Target: ionisation energy equal to 5.032 eV within 0.100 eV, among 9 films that contain silicon. Method PBE, code GPAW, one candidate per run.

For reference, here is the band gap of every candidate, taken from earlier calculations:

```json
[
  {"candidate": "SiGeN2O(010)", "crystal structure": "Cc", "film": "11.4 Å", "band gap (eV)": 2.353},
  {"candidate": "TiSiC2(11-20)", "crystal structure": "P6_3mc", "film": "8.0 Å", "band gap (eV)": 0.906},
  {"candidate": "Si2Sn(010)", "crystal structure": "Imm2", "film": "6.2 Å, H-capped", "band gap (eV)": 1.096},
  {"candidate": "ZrSiO4(100)", "crystal structure": "I-4m2", "film": "5.6 Å", "band gap (eV)": 3.158},
  {"candidate": "Si2Ge(001)", "crystal structure": "C2/m", "film": "11.5 Å, H-capped", "band gap (eV)": 0.938},
  {"candidate": "HfSiC2(11-20)", "crystal structure": "P3m1", "film": "6.6 Å", "band gap (eV)": 0.986},
  {"candidate": "SiS2(110)", "crystal structure": "–", "film": "10 Å, S at the surface", "band gap (eV)": 2.448},
  {"candidate": "MgSiO3(100)", "crystal structure": "C2/m", "film": "18.8 Å", "band gap (eV)": 4.437},
  {"candidate": "Y2Si2O7(110)", "crystal structure": "C2/m", "film": "10.8 Å", "band gap (eV)": 4.183}
]
```

Earlier results for films that contain silicon show that those with a larger band gap mostly have a higher ionisation energy. That guides the choice here.

I started with HfSiC2(11-20). Result: 3.819 eV. Too low, so next a crystal with a larger band gap: SiGeN2O(010) (2.353 eV), which gives 6.596 eV. A linear estimate through the last two runs gives about 1.583 eV in band gap. The closest candidate not yet run is Si2Sn(010), at 1.096 eV. It gives 4.842 eV. Nothing found. Going by the data collected and the rule the search follows, the window for band gap is 1.096 eV to 2.353 eV, and no remaining candidate sits inside it. The nearest value came from Si2Sn(010): 4.842 eV.